### Search among crystals of space group P3m1 for a crystal with the wanted maximum zone-centre phonon frequency without LO shift

The goal is a maximum zone-centre phonon frequency without LO shift of 371.9 cm⁻¹, with a tolerance of 20.0 cm⁻¹. We go through 12 crystals of space group P3m1 one at a time and calculate the maximum zone-centre phonon frequency without LO shift with PET-MAD-S 1.6 in UPET. From earlier calculations, the bulk modulus of every candidate is already known:

| candidate | bulk modulus (GPa) |
|---|---|
| Al4In2As5N | 72.2 |
| HfNb2Mo3N6 | 295.3 |
| NbVBC | 255.3 |
| AlGa3In2Sb6 | 46.2 |
| MgCd7Se2S6 | 57.2 |
| B3SbAsP | 134.6 |
| ZrV5CN5 | 273.6 |
| MgCu7Se2S6 | 82.7 |
| Mg2HgTe2S | 41.6 |
| NbMo3C2N2 | 264.8 |
| HgCdTe2 | 38.9 |
| TiNb2MoN4 | 251.7 |

Among crystals of space group P3m1, a higher bulk modulus mostly goes with a higher maximum zone-centre phonon frequency without LO shift, according to earlier results. The search uses this to choose among the candidates.

The search begins with Al4In2As5N. Its maximum zone-centre phonon frequency without LO shift comes out at 711.3 cm⁻¹. This is too high, so the next candidate has a lower bulk modulus: HgCdTe2, at 38.9 GPa. It gives 141.9 cm⁻¹. Joining the last two results by a straight line gives a bulk modulus of roughly 52.4 GPa. We take MgCd7Se2S6 (57.2 GPa), the nearest candidate left, and obtain 368.8 cm⁻¹. This crystal is the one the search looks for, so the search ends here.